Which pressure gives TiTe2 (CdI2 type) a Fermi velocity of 4.81 ×10⁵ m/s, to within 0.01 ×10⁵ m/s? We find out by calculating with LDA in Elk. We take the crystal structures as relaxed beforehand with PBE+D3(BJ), and compute everything here on top of them. We can only run calculations at 0, 1, 2 and 4 GPa, so those are the settings we have to work with.

The first run, at 0 GPa, gives 4.53 ×10⁵ m/s.

Starting at an end of the range, we get a value that is too low. That leaves one direction to search in. 2 GPa comes next and gives 4.72 ×10⁵ m/s.

The value moves toward the target without reaching it. We step further to 4 GPa and get 4.81 ×10⁵ m/s.

We are within the tolerance now, so we can stop. In total it takes three runs.